### Which of the crystals that contain cadmium has the wanted basal-plane lattice thermal conductivity at 300 K

This part records a search among 8 crystals that contain cadmium for a basal-plane lattice thermal conductivity at 300 K of 1.88 W/(m K), within 0.30 W/(m K). Each candidate was calculated on its own with PET-OMAD-S in UPET. Here are the candidates with their mean atomic mass, which I had before the search.

| candidate | mean atomic mass (u) |
|---|---|
| BeCd2Se3 (P3m1) | 78.5 |
| Zn2Cd2TeS3 (P3m1) | 72.4 |
| Cd2HgSe3 (P3m1) | 110.4 |
| Cd3HgSe4 (P3m1) | 106.7 |
| CaCd2P2 (P-3m1) | 65.4 |
| MgZnCdS3 (P3m1) | 49.7 |
| MgCd2S3 (I-4m2) | 57.6 |
| MgCdTe2 (I-42d) | 98.0 |

For crystals that contain cadmium, the earlier data suggest a pattern: the mean atomic mass and the basal-plane lattice thermal conductivity at 300 K mostly move in opposite directions. So when I needed a lower basal-plane lattice thermal conductivity at 300 K, I looked at candidates with a higher mean atomic mass.

I calculated CaCd2P2 first. The result was 3.27 W/(m K).

Since the result was too high, the next candidate needed a higher mean atomic mass. I chose Zn2Cd2TeS3, with 72.4 u, and got 3.00 W/(m K).

Following a straight line through the last two results leads to a mean atomic mass of about 101.4 u. I ran MgCdTe2, the nearest remaining candidate at 98.0 u, and obtained 4.54 W/(m K).

With MgCdTe2 the value moved away from the target, which the rule of thumb did not predict. The mean atomic mass is not the whole story, and I continued. Since the result was too high, the next candidate needed a higher mean atomic mass. I chose Cd2HgSe3, with 110.4 u, and got 1.72 W/(m K).

The value is close enough to 1.88 W/(m K), so this crystal is the one I wanted, found after four runs.